Finding the biaxial strain in the (001) plane that gives IrRe3 (I4/mmm) a chosen density

The aim is to find the biaxial strain in the (001) plane for which IrRe3 (I4/mmm) has a density of 21.91 g/cm³, with a tolerance of 0.05 g/cm³. Each run is a calculation with r2SCAN in VASP 6.6.1. Calculations are available only at the following settings: -2, -1, 0, +1 and +2 %.

The first run, at +1 %, gives 21.19 g/cm³.

We know that stretching a crystal usually lowers its density. With the value too low, the next run uses −1 % and gives 21.67 g/cm³.

A straight line through the two latest points meets the target at roughly −2.0 %, so the next run is at the nearest available setting, −2 %. It yields 21.94 g/cm³.

This is within the tolerance, so the search stops here.

For reference, all of these runs are collected in the following table, in the order they were carried out.

```json
[
  {"strain (%)": 1, "density (g/cm³)": 21.19},
  {"strain (%)": -1, "density (g/cm³)": 21.67},
  {"strain (%)": -2, "density (g/cm³)": 21.94}
]
```